This study searches for the pressure that brings the density of states near the Fermi level of NiIrRu2 (P2/m) to 1.150 states/eV per atom, to within 0.005 states/eV per atom, using PBEsol calculations in Quantum ESPRESSO 7.5. Only the settings 0, 5, 10 and 20 GPa were available for the runs.

The first run, at 0 GPa, gives 1.212 states/eV per atom.

The opening run sat at one end of the available settings, and the value it produced was too high. The remaining candidates all lie on one side, so 5 GPa comes next. Its result is 1.181 states/eV per atom.

A linear estimate from the last two results places the target near 10.0 GPa, so the next run is at 10 GPa, the closest available setting. It yields 1.153 states/eV per atom.

This is within the tolerance of the target, so the search ends here.